# Finding the biaxial strain in the (0001) plane at which Co2NiPd (R-3m) reaches a set mean nearest-neighbour distance

At which biaxial strain in the (0001) plane does the mean nearest-neighbour distance of Co2NiPd (R-3m) reach 2.507 Å, within 0.001 Å? We answer this with MACE-MPA-0 calculations in MACE 0.3.16. The settings available for the runs are -3, -2, -1 and 0 %, and no others.

At -3 %, the first result is 2.488 Å. So far the result is too low. We know that stretching a crystal usually moves its atoms apart, so the next run uses -1 %. It gives 2.501 Å. A linear estimate based on the last two runs gives -0.1 %. Next is 0 %, the closest available setting, with a result of 2.507 Å. The run at 0 % gives 2.507 Å, which meets the target of 2.507 Å. The search ends here after three runs.